Target: a volume per atom of 14.5 Å³, within 0.9 Å³. Candidates: 14 crystals of two elements. Method: vdW-DF in VASP, one calculation per candidate.

For every candidate, the mean atomic mass is known in advance, as the table shows.

```
candidate           mean atomic mass (u)
GaP (zinc blende)                     50
TiSi2 (Fddd)                          35
SnS2 (CdI2 type)                      61
PbSe (rock salt)                     143
AuPd (rock salt)                     152
LaTe (rock salt)                     133
Al2O3 (R-3c)                          20
GaAs (wurtzite)                       72
ScF3 (ReO3 type)                      25
BeTe (zinc blende)                    68
NbRh (P4/mmm)                         98
AlRu (CsCl type)                      64
HgTe (zinc blende)                   164
InAs (wurtzite)                       95
```

Previous results for crystals of two elements point to a simple pattern. Where the mean atomic mass is higher, the volume per atom is mostly larger as well, and the search follows that.

We start with LaTe. Its volume per atom comes out at 35.8 Å³. Above target. Next is Al2O3, chosen for its lower mean atomic mass (20 u), and it gives 8.9 Å³. By a straight line through the two latest points, the target corresponds to a mean atomic mass of about 44 u. We pick GaP, at 50 u, and get 21.7 Å³. Using a linear estimate, a mean atomic mass of about 33 u should hit the target. The best match left is TiSi2, with 35 u, and its result is 14.8 Å³. This crystal meets the target, so the search is done.